Searching crystals that contain gallium for a target minimum direct gap

Which of 11 crystals that contain gallium has a minimum direct gap of 1.8 eV, within 0.1 eV? We answer this one candidate at a time. Each calculation uses PBEsol in VASP 6.6.1. Earlier calculations give the volume per atom of each candidate. The table lists these values.

\begin{tabular}{lrr}
\hline
candidate & structure & volume per atom (Å³) \\
\hline
YGa5N6 & Cm & 12.341 \\
AlGa3SbAs3 & Amm2 & 24.162 \\
CaZrGa2O6 & R32 & 10.699 \\
AlGa4In2As7 & Imm2 & 24.243 \\
ScGaInN3 & P3m1 & 11.065 \\
GaIn2N3 & I4/mmm & 11.649 \\
YGaN2 & Pmc2\_1 & 14.202 \\
Cs4NbGaCl12 & R-3m & 30.304 \\
Ga5InN6 & C2/m & 10.033 \\
Al4GaSb3P2 & R3m & 25.410 \\
Al3Ga2In2P7 & I-4m2 & 21.650 \\
\hline
\end{tabular}

Earlier results for crystals that contain gallium show a pattern. Those with a larger volume per atom mostly have a smaller minimum direct gap. This guides the choice.

1. The first calculation is for CaZrGa2O6. It yields 3.5 eV.
2. The result lies above the target. So we move to a larger volume per atom. AlGa3SbAs3, with 24.162 Å³, gives 0.2 eV.
3. Too low. The next candidate needs a smaller volume per atom. We take YGa5N6, at 12.341 Å³. The result is 1.8 eV.

This crystal is the one we were looking for. The search ends.